Here we search for the pressure that gives BaSrHf2O6 (P4/mmm) a density of 8.146 g/cm³, with a tolerance of 0.020 g/cm³, by running SevenNet-0 calculations in SevenNet. Runs are available at 0, 3, 6 and 9 GPa and at no other settings.

Starting at 6 GPa, the calculation returns 8.026 g/cm³.

It helps to recall that pressure raises the density. With the value too low, this points us toward 9 GPa, which gives 8.151 g/cm³. That result is close enough to 8.146 g/cm³, and we can stop.